### Screening crystals that contain nickel by mean nearest-neighbour distance

Which of these 10 crystals that contain nickel reaches a mean nearest-neighbour distance of 2.5522 Å? A miss of up to 0.0080 Å is allowed. We compute the mean nearest-neighbour distance of one candidate after another, using TPSS in VASP 6.6.1.

For each candidate we already have the mean atomic mass:

```
candidate	structure	mean atomic mass (u)
In2Ni3Au	P6/mmm	100.45
Ni4Si3Ge	P2_1/m	48.96
Al2NiRu	Cmmm	53.43
CoNiSi2	Pmm2	43.45
NiPd3Si2Ge2	Pm	72.42
MnAlNi2	Heusler	49.83
NiAs	NiAs type	66.81
TiNi3	Cu3Au type	55.99
TaNi3	I4/mmm	89.26
Al3NiPt	P3m1	66.94
```

In crystals that contain nickel, mean atomic mass and mean nearest-neighbour distance mostly move together. Those with a higher mean atomic mass tend to have a larger mean nearest-neighbour distance. We choose with this in mind.

Our first choice is CoNiSi2. The calculation gives 2.3434 Å. The result is below the target. We move to TaNi3, with a higher mean atomic mass of 89.26 u. Its result is 2.5467 Å. The search ends here. This crystal is the one.